# Tuning the volume per atom of K2TaNbO6 (Cm) by strain along [001] under uniaxial stress

We want the strain along [001] under uniaxial stress at which K2TaNbO6 (Cm) has a volume per atom of 12.84 Å³, to within 0.01 Å³. The runs below use PBEsol in Quantum ESPRESSO 7.5. For this question, the choice is limited to -1, 0, +1 and +2 %, since those are the only settings at which runs are possible.

Starting at 0 %, we obtain 12.73 Å³.

At this point the result is too low. It is known that stretching a crystal usually gives it more volume. Following that, the next run uses +1 %, and the value there is 12.78 Å³.

From a linear estimate through the last two points, the target should be reached at roughly +2.2 %. Running at the nearest setting, +2 %, gives 12.84 Å³.

This is acceptably close to the target of 12.84 Å³, so the search is complete.

The table below lists all runs described above, in the order in which they were made.

\begin{tabular}{lr}
\hline
strain (\%) & volume per atom (Å³) \\
\hline
0 & 12.73 \\
1 & 12.78 \\
2 & 12.84 \\
\hline
\end{tabular}